**Target volume per atom: candidates among crystals of space group I-4m2**

Among 17 crystals of space group I-4m2, we look for a volume per atom of 20.20 Å³ within 0.90 Å³, calculating one candidate after another with PET-OMAD-S in UPET 0.3.1.

For every candidate, the mean atomic mass is known beforehand and given below.

| candidate | mean atomic mass (u) |
|---|---|
| WGeO4 | 53.41 |
| AlGa2PN2 | 37.57 |
| Al3SbAs2 | 58.76 |
| SnSb2Te4 | 124.66 |
| AlGa2In2N5 | 46.61 |
| Ga3SbAs2 | 80.13 |
| InGeSbSe4 | 89.30 |
| Sc2GeS4 | 41.54 |
| Cu2IN | 67.00 |
| B3SbAs2 | 50.67 |
| Mg5Te3Se2 | 66.23 |
| ScAl2Ga4AsN8 | 35.30 |
| NbGeO4 | 38.26 |
| CsKAgBiI2Br4 | 106.23 |
| Mg4CdS5 | 36.99 |
| Cd2HgTe3 | 134.70 |
| MgHg2S3 | 86.94 |

In earlier results for crystals of space group I-4m2, the mean atomic mass and the volume per atom mostly rose together, with a higher mean atomic mass matching a larger volume per atom. This informs which candidate comes next.

First, Al3SbAs2: the result is 24.86 Å³. Too high. The next choice is Sc2GeS4, whose mean atomic mass of 41.54 u is lower, and its result is 19.92 Å³. This is within the tolerance, so this crystal is the one sought.